Finding a crystal with a specified mean nearest-neighbour distance among crystals that contain barium

We ask which of 12 crystals that contain barium has a mean nearest-neighbour distance of 2.07 Å, within 0.02 Å. We compute the mean nearest-neighbour distance for one candidate at a time with WC in SIESTA 5.4.2. The following table gives the known mean atomic mass for all candidates.

| candidate | structure | mean atomic mass (u) |
|---|---|---|
| BaS3 | P-42_1m | 58 |
| KBa2Ta3O9 | P-3m1 | 67 |
| BaSrTiSnO6 | Pmmm | 49 |
| Ba2HfTiO6 | Fm-3m | 60 |
| Ba2TiSiO6 | Fm-3m | 45 |
| Ba2SnPbO6 | P4/mmm | 70 |
| BaCaO4 | Cmmm | 40 |
| Ba2SnO4 | I4/mmm | 65 |
| BaSnO3 | cubic perovskite | 61 |
| BaMn4O8 | R-3m | 37 |
| BaAg2Se2 | I4/mmm | 102 |
| BaSrTiVO6 | Pmmm | 42 |

Among crystals that contain barium, those with a higher mean atomic mass mostly have a larger mean nearest-neighbour distance, according to earlier results. The search uses this trend.

We start with BaAg2Se2, which gives 2.89 Å.

The value lies above the target, so we move to a lower mean atomic mass. Ba2TiSiO6 has 45 u and gives 2.06 Å.

It matches 2.07 Å within the tolerance. The search ends after two runs.